Using PBEsol in VASP, we calculate the Young's modulus of 8 crystals of space group P4/nmm that contain vanadium one after the other until one reaches 83 GPa within 10 GPa. The table below lists the formation energy for every candidate, taken from earlier calculations.

```
candidate  formation energy (eV/atom)
TiVSi                           -0.44
VSiGe                           -0.36
VAu                             -0.02
TaVN                            -1.00
V2Pd                            -0.19
NbV                              0.05
LaVBN                           -0.84
VRuN                            -0.73
```

The choice of the next candidate follows a trend seen in earlier results for crystals of space group P4/nmm that contain vanadium: a higher formation energy mostly comes with a lower Young's modulus.

A first calculation, for VAu, returns 119 GPa. Too high a value calls for a higher formation energy. With 0.05 eV/atom, NbV fits, and its calculation yields 79 GPa. With this crystal the search reaches its goal. It takes two runs in all.